The lattice parameter a of YScAl4N6 (Cm) is to be brought to 5.6692 Å, with a tolerance of 0.0030 Å, by varying the share of N replaced by C. All values are obtained from PBE calculations in VASP. Only a limited set of settings is available for the calculations, namely 0, 5.56, 8.33 and 16.67 %.

The search is begun at 0 %, where 5.7364 Å is found. The first run was made at the extreme setting, and the value obtained is too high. Only settings on one side remain, so 8.33 % is taken next. It gives 5.7044 Å. If the last two points are joined by a straight line, the target is met at roughly 17.5 %. At 16.67 %, the nearest setting that can be used, the result is 5.6707 Å. This value is accepted, as it lies within the tolerance of the target.